Using PET-OMAD-S in UPET, we calculate the mean nearest-neighbour distance of AlGa2In3P6 (Cm) at several settings of the biaxial strain in the (001) plane, looking for the one that gives 2.4217 Å within 0.0009 Å. Runs are available at 0, +0.75, +1.5 and +2.25 % and at no other settings.

A first calculation at 0 % yields 2.4033 Å. The value so far is too low. We know that stretching a crystal usually moves its atoms apart, so the next setting to try is +0.75 %. It gives 2.4096 Å. The straight line through our last two points crosses the target near +2.19 %. Running at +2.25 %, the closest setting, gives 2.4221 Å. This result is close enough to the target, so the search stops after three runs.